We calculate the mean nearest-neighbour distance of 13 crystals that contain platinum with r2SCAN in VASP 6.6.1, one candidate at a time, until one comes within 0.010 Å of 2.387 Å. We already have the mean atomic mass of all candidates. Here it is:

| candidate | structure | mean atomic mass (u) |
|---|---|---|
| LuPt2Si2 | I4/mmm | 124.3 |
| Al4CuAgPt2 | Cmmm | 83.7 |
| NbPt2 | I4/mmm | 161.0 |
| CrFeNiPt | Pmm2 | 90.4 |
| Al4NiPt2Ir | Cmmm | 93.6 |
| HfPtSi2 | Pmc2_1 | 107.4 |
| CuPtW2 | Pmm2 | 156.6 |
| Pt4SiPb3 | Pm | 178.8 |
| Hf3Pt | P6_3/mmc | 182.6 |
| InCuPt2 | P4/mmm | 142.1 |
| TiPt | P4/nmm | 121.5 |
| NiPtSi4 | P4/mmm | 61.0 |
| CoNi6Pt | Pmm2 | 75.8 |

The search draws on a trend seen in earlier results for crystals that contain platinum: a higher mean atomic mass mostly comes with a larger mean nearest-neighbour distance.

To begin, we calculate HfPtSi2 and obtain 2.545 Å. We need to come down, so we try CoNi6Pt, whose mean atomic mass of 75.8 u is lower. The calculation gives 2.461 Å. The result is above the target. Next is NiPtSi4, whose mean atomic mass is lower at 61.0 u, and it comes out at 2.381 Å. This is the crystal we were looking for, and the search ends here.